**Crystals that contain nitrogen: selection by minimum direct gap**

The aim is to find, among 16 crystals that contain nitrogen, one with a minimum direct gap of 3.99 eV within 0.20 eV. Candidates are calculated one at a time with r2SCAN+D3(BJ) in GPAW 26.7.0. Structural relaxation had been carried out earlier with PBE, not with the method of these calculations. For all candidates the mean atomic mass is known in advance, as listed here.

| candidate | mean atomic mass (u) |
|---|---|
| Ga3AlN4 (P-43m) | 37 |
| Al2GaP2N (I-4m2) | 33 |
| GaN (rock salt) | 42 |
| AlN (zinc blende) | 20 |
| Si3N4 (Fd-3m) | 20 |
| Li4HN (I4_1/a) | 7 |
| Si3N4 (I-43d) | 20 |
| GaN (wurtzite) | 42 |
| Ga3AlN4 (Cm) | 37 |
| CdGeAsN (P3m1) | 68 |
| CdGePN (P3m1) | 58 |
| ZnSiN2 (Pna2_1) | 30 |
| Al2Ga3InN6 (P3m1) | 38 |
| GaN (NiAs type) | 42 |
| AlIn5N6 (P3m1) | 57 |
| ZnSnN2 (P-4m2) | 53 |

Among crystals that contain nitrogen, a higher mean atomic mass has in earlier results mostly gone with a smaller minimum direct gap. The search makes use of this. First, Al2GaP2N is calculated, giving 0.79 eV. The value lies below the target. The next candidate has a lower mean atomic mass: AlN, at 20 u, which gives 4.70 eV. Since the result is too high, ZnSiN2 is chosen next for its higher mean atomic mass of 30 u. The result is 4.02 eV. This crystal fulfils the requirement. No further candidates are examined.